At which strain along [11-20] under uniaxial stress does the volume per atom of Ge2As2Te5 (P-3m1) come to 26.455 Å³, within a tolerance of 0.010 Å³? To answer this, a series of LDA calculations was run in CP2K. Calculations are available only at -2.25, -1.5, -0.75 and 0 %, so the answer can be given only in terms of these settings.

Starting at -2.25 %, the first run returns 26.226 Å³. The value obtained so far is too low, and since stretching a crystal usually gives it more volume, the next run was placed at -1.5 %, which gave 26.303 Å³. From a straight line through the last two results, the target should be reached at about -0.02 %, and the run at the nearest available setting, 0 %, yields 26.449 Å³. This lies within the tolerance of the target, and the search therefore ends here.